Using PET-OMat-S in UPET 0.3.1, we calculate the shear modulus of 12 crystals of space group I4/mmm one at a time until one reaches 43.20 GPa, within 3.00 GPa.

For reference, the table lists the volume per atom of each candidate, taken from earlier calculations.

| candidate | volume per atom (Å³) |
|---|---|
| Hf2VN3 | 10.967 |
| Pd3Pt5 | 15.431 |
| CoNi2Cu2 | 11.193 |
| ZrHf2TiN4 | 11.338 |
| MgFe2B2 | 9.981 |
| CoCu3 | 11.603 |
| Ti2Nb2CN3 | 10.541 |
| Al2Ru | 14.009 |
| Al2Ni5Cu | 11.365 |
| NbW4C5 | 10.709 |
| TiZn2 | 15.234 |
| NiAgRu2 | 13.925 |

Earlier results for crystals of space group I4/mmm show that those with a larger volume per atom mostly have a lower shear modulus, and we use this to guide the choice of the next candidate.

Beginning with Al2Ni5Cu, we find a shear modulus of 83.34 GPa.

The result is too high, so we pick NiAgRu2, which has a larger volume per atom of 13.925 Å³. Its calculation gives 60.04 GPa.

The value is too high. A larger volume per atom should help, so we take TiZn2, whose volume per atom is 15.234 Å³, and obtain 49.22 GPa.

That is too high, so the next candidate should have a larger volume per atom: Pd3Pt5, with 15.431 Å³, which gives 44.15 GPa.

This crystal satisfies the target of 43.20 GPa, which ends the search.